## A target Debye temperature among crystals that contain antimony

The runs below search 16 crystals that contain antimony for one with a Debye temperature of 497 K, within 10 K. Candidates are taken in turn, and each is calculated with PBEsol in VASP 6.6.1.

For each candidate, the mean nearest-neighbour distance is already available from earlier calculations and is collected in the table that follows.

```
candidate            mean nearest-neighbour distance (Å)
AlSb (wurtzite)                                   2.6678
NaSbSe2 (R-3m)                                    2.9042
Ca2Mg3CdSb4 (Cm)                                  2.9168
CaAuSb (P6_3/mmc)                                 2.8946
Ga4In2Sb3As3 (P3m1)                               2.5402
Sr4Sb2O (I4/mmm)                                  2.8284
Al3SbAsP (C222_1)                                 2.4504
BiSb7 (R3m)                                       2.9367
Ga2In2SbAs3 (R3m)                                 2.5348
Al2GaSbP2 (Cm)                                    2.4090
AlGa3SbAs3 (Pmm2)                                 2.4763
GaAlSb2 (P-4m2)                                   2.6562
Y3ScSb4 (Pm-3m)                                   3.0259
Sc4Bi3Sb (Pm-3m)                                  2.9550
Na2SbPN4 (I-4)                                    1.8919
B6Sb (R-3m)                                       1.8108
```

The choice of candidates followed a trend seen in earlier results for crystals that contain antimony, where a larger mean nearest-neighbour distance mostly comes with a lower Debye temperature. The first candidate is AlSb, which gives 277 K. That result is too low, so the next candidate is a crystal with a smaller mean nearest-neighbour distance: Al2GaSbP2, whose mean nearest-neighbour distance is 2.4090 Å. It gives 384 K. Being below the target, this calls for a smaller mean nearest-neighbour distance. The next candidate is therefore Na2SbPN4, whose mean nearest-neighbour distance of 1.8919 Å leads to 493 K. That result matches the target of 497 K, so this crystal is the one that was sought.